Let's find a crystal among 12 crystals that contain germanium whose density is 6.711 g/cm³, within 0.200 g/cm³. We run VASP 6.6.1 with PBEsol on one candidate at a time. To guide the choice we have the mean atomic mass for all candidates, as listed here.

| candidate | structure | mean atomic mass (u) |
|---|---|---|
| ZnCuGe2O6 | R3 | 37.02 |
| VGe2B | P3m1 | 51.75 |
| Nb2Ge2BiSb | P4mm | 110.30 |
| ZrSi4Ge2SnO16 | Cm | 30.15 |
| ZrTiGe2O6 | I4mm | 38.03 |
| TiGeO3 | cubic perovskite | 33.70 |
| SiGe | Iba2 | 50.36 |
| MnAg2GeSe4 | I-42m | 82.40 |
| SrTi2GeO6 | P4mm | 35.20 |
| Si3GeSn2 | Imm2 | 65.72 |
| Co3IrSi3Ge | Pm | 65.74 |
| Zr2Hf4SiGeO16 | P-4m2 | 52.21 |

Earlier results give a useful rule for crystals that contain germanium: where the mean atomic mass is higher, the density is mostly higher as well. We let this guide the choice.

First up is ZrTiGe2O6, with a density of 4.792 g/cm³. This is below the target. The next crystal is Si3GeSn2, whose mean atomic mass of 65.72 u is higher. It gives 4.401 g/cm³. That went the wrong way: Si3GeSn2 took us away from the target. The mean atomic mass is only a rough guide. With the value below the target, Nb2Ge2BiSb is tried next for its higher mean atomic mass of 110.30 u. The result is 9.501 g/cm³. Linearly, the last two results point to a mean atomic mass near 85.91 u. The closest candidate still open is MnAg2GeSe4 at 82.40 u, which gives 6.628 g/cm³. That settles it: this is the crystal we were looking for, found after four runs.